# Which of the crystals of space group P-6m2 has the wanted mean nearest-neighbour distance

Target: a mean nearest-neighbour distance of 1.99 Å, within 0.04 Å, among 15 crystals of space group P-6m2. Candidates are computed in turn with r2SCAN+D3(BJ) in VASP 6.6.1.

Already known for all candidates is the mean atomic mass:

```
candidate,mean atomic mass (u)
InB7N8,18.9
SiSnN2,43.7
YAl2B3N6,21.6
W3MoS8,75.3
AlB3N4,14.4
AlBAsN,31.7
ScIn2Sb2As,98.8
HfMo3S8,60.2
GaAgSeS,72.2
Al2InB3N6,23.8
ReWSe2S2,98.7
TaMoS4,67.5
Al3B5N8,15.4
Ga4Te3Se,92.6
MgGeN2,31.2
```

For crystals of space group P-6m2, earlier results suggest that the mean nearest-neighbour distance is mostly larger where the mean atomic mass is higher, so the choice follows the mean atomic mass. W3MoS8 comes first. Its mean nearest-neighbour distance is 2.40 Å. This is too high. The next candidate should have a lower mean atomic mass. SiSnN2, at 43.7 u, gives 1.95 Å. With this result the search has found its crystal, after two runs.